The goal is a minimum optical phonon frequency of 59.0 cm⁻¹ for H6C14SN2OF2 (P-1), give or take 0.9 cm⁻¹. The question is what pressure gets there. We use PET-MAD-S 1.6+D3(BJ) calculations in UPET to find out. Runs were possible at a fixed set of settings only. These were 0, 1, 2, 3 and 4 GPa.

The first run is at 0 GPa. It gives 46.3 cm⁻¹.

The first run sat at one end of the range of settings, and its value was too low. That leaves only settings on one side. The next run uses 2 GPa. It gives 59.1 cm⁻¹.

That is within the tolerance, and the search ends.